Using r2SCAN in VASP, we calculate the effective hole mass of 10 crystals that contain silicon one by one until a value of 1.6 mₑ, within 0.1 mₑ, is found. The following table lists the minimum direct gap of the candidates, taken from earlier calculations.

| candidate | structure | minimum direct gap (eV) |
|---|---|---|
| SiS2 | C2 | 2.840 |
| Al2SiO5 | P-1 | 6.752 |
| Si11Ge | Cm | 0.857 |
| Si7PbC8 | P3m1 | 0.960 |
| Zr2Si2SO7 | Cm | 3.588 |
| Cd2SiSnP4 | I-4 | 1.591 |
| Si3Ge | Pmm2 | 0.829 |
| Si5SnC6 | R3 | 3.023 |
| CaAu2SiS4 | I222 | 2.378 |
| ZrSiSe4 | I4_1/amd | 1.315 |

Earlier results for crystals that contain silicon show that those with a larger minimum direct gap mostly have a larger effective hole mass. This guides the choice of candidates.

We start with Cd2SiSnP4, which gives 0.3 mₑ. Being below the target, the result calls for a larger minimum direct gap. The next candidate, Zr2Si2SO7 at 3.588 eV, gives 1.6 mₑ. Zr2Si2SO7 gives 1.6 mₑ, which meets the target, and the search ends.